HSE06@PBE calculations with GPAW locate the biaxial strain in the (010) plane giving HfGe2N4 (Pm) a minimum direct gap of 2.306 eV (tolerance 0.050 eV). The underlying crystal structures were obtained by relaxation with PBEsol. Calculations are available only at 0, +1.5, +3 and +4.5 %.

The run at 0 % returns 2.771 eV.

The first run, at an extreme setting, gave a value too high, so only settings on one side remain. +3 % is next and gives 2.454 eV.

From a straight line through the last two points, the target lies near +4.4 %. The run at +4.5 %, closest to it, yields 2.212 eV.

Between the adjacent settings +3 % and +4.5 %, the result crosses the target of 2.306 eV without either falling within tolerance. +4.5 % is closest, with 2.212 eV. Linear interpolation gives about +3.9 %.